### Search over strain along [001] under uniaxial stress for a set mean nearest-neighbour distance in SrEuO2 (P2/m)

For SrEuO2 (P2/m), the question is which strain along [001] under uniaxial stress gives a mean nearest-neighbour distance of 2.5598 Å, to within 0.0010 Å. It is answered with PET-OMat-S calculations in UPET. Only the following settings can be calculated: 0, +1.2, +2.4 and +3.6 %.

At 0 %, the first result is 2.5518 Å.

+1.2 % is chosen next because the value is too low and stretching a crystal usually moves its atoms apart. It gives 2.5571 Å.

The last step helped but did not reach the target. The next run, at +2.4 %, gives 2.5626 Å.

No setting meets the target. +1.2 % and +2.4 % are neighbours, and 2.5598 Å lies between their results, but neither is within the tolerance. The closest is +1.2 %, at 2.5571 Å. A straight line between the two reaches 2.5598 Å at about +1.8 %.